## Searching among crystals that contain vanadium for a crystal with a chosen transverse speed of sound

Target for this search: a transverse speed of sound of 4.49 km/s, within 0.07 km/s, among 12 crystals that contain vanadium. Candidates are calculated in turn with PBEsol in Quantum ESPRESSO. From earlier calculations, mean nearest-neighbour distance is already known for each candidate:

```
candidate   structure  mean nearest-neighbour distance (Å)
V4Co4SiGe3      P-43m                               2.3399
VRh            P4/mmm                               2.6301
VPt            P4/mmm                               2.6680
TaV2N3            R32                               2.0867
HfVB2          P4/mmm                               2.2613
TiVAs          P4/nmm                               2.5355
Ti2VB6           R-3m                               1.9292
V2RuW         Heusler                               2.6042
TaVN2           P-6m2                               2.1121
VCr3            Fm-3m                               2.4626
VPt              Pmma                               2.6495
VW2N3             R32                               2.1240
```

For crystals that contain vanadium, earlier results indicate that transverse speed of sound mostly falls where mean nearest-neighbour distance is larger. The search uses this to pick candidates.

1. Starting with TiVAs, the calculation gives 3.48 km/s.
2. The value lies below the target. A candidate with a smaller mean nearest-neighbour distance is needed. V4Co4SiGe3, at 2.3399 Å, gives 3.75 km/s.
3. Too low. Next is VW2N3, whose mean nearest-neighbour distance of 2.1240 Å is smaller, with a result of 4.20 km/s.
4. Next, Ti2VB6 is chosen, since its mean nearest-neighbour distance of 1.9292 Å lies nearest to the 1.9849 Å given by a straight line through the last two results. It gives 7.36 km/s.
5. From the last two results, a straight line points to a mean nearest-neighbour distance of about 2.1061 Å. Closest to that is TaVN2, with 2.1121 Å, which gives 4.76 km/s.

With five runs completed, the search comes to an end without finding the wanted crystal. Both the results and the rule behind the search point to a mean nearest-neighbour distance between 2.1121 Å and 2.1240 Å. Among the candidates not yet computed, none has a value in that interval. The best result remains TaVN2's, with 4.76 km/s.